We seek the biaxial strain in the (111) plane at which the lattice thermal conductivity at 300 K of MgO (rock salt) equals 56.67 W/(m K) to within 1.00 W/(m K). The calculations use PET-OMAD-S as implemented in UPET. Runs are limited to -1, 0, +1 and +2 %, and no intermediate settings are available.

Starting at +2 %, we obtain 36.37 W/(m K).
At the extreme setting used first, the value was too low. Settings on one side are therefore the only ones left, and +1 % was tried next. It gave 42.07 W/(m K).
The last two results define a straight line that meets the target at about −1.6 %. At −1 %, the nearest setting available, the value is 56.23 W/(m K).
The target value is thus reached within the tolerance, and the search ends at this point.